Transverse strain of ZnP4 (P4_12_12) as a function of strain along [100] under uniaxial stress

The task is to find the strain along [100] under uniaxial stress at which ZnP4 (P4_12_12) has a transverse strain of 0.4 %, within 0.1 %. The runs use PBEsol in VASP 6.6.1. The set of possible settings is fixed. It consists of -2.4, -1.2, +1.2 and +2.4 %.

First run: +2.4 %, giving −0.6 %.

Because a crystal that is stretched in one direction usually shrinks across it and the current value is too low, the next setting to try is −1.2 %. This yields 0.4 %.

That meets the tolerance, and the search stops after two runs.